Memo: electron affinity requirement and candidate selection among films that contain aluminium

Target: an electron affinity of 2.232 eV, within 0.100 eV, among 14 films that contain aluminium. Each candidate is calculated in turn with LDA in VASP. The crystal structures had been relaxed with PBE before these calculations. For each candidate, the band gap is already known from earlier calculations:

```
candidate           crystal structure    film  band gap (eV)
Al3Ga2SbAs4(11-20)                R3m   8.3 Å          0.924
InAlN2(010)                    Pmc2_1   5.8 Å          1.085
GaAlSb2(11-20)                    R3m   4.4 Å          1.108
AlIn2As3(100)                   I-4m2   8.5 Å          0.893
AlAs(110)                 zinc blende  10.1 Å          0.766
YScAlInN4(010)                     Cm   8.8 Å          1.278
ScAlN2(11-20)                    P3m1  10.0 Å          2.186
Al2O3(100)                       C2/m   5.8 Å          4.055
Al2SeS(100)                    Pmn2_1   5.6 Å          0.541
Al2AsP(11-20)                     R3m   9.9 Å          0.838
AlGa2In2P5(11-20)                 R3m   8.0 Å          1.293
AlGaAsN(11-20)                   P3m1   7.2 Å          0.425
Al2CS(11-20)                     P3m1   6.9 Å          1.450
AlN(0001)                    P6_3/mmc  18.8 Å          3.150
```

Earlier results for films that contain aluminium show that those with a larger band gap mostly have a smaller electron affinity. This guides the choice of candidates. Starting with Al2SeS(100) gives an electron affinity of 4.651 eV. Too high. Moving to a larger band gap, the next candidate is AlN(0001) (3.150 eV), which gives 2.252 eV. Since this crystal fits, the search stops after two runs.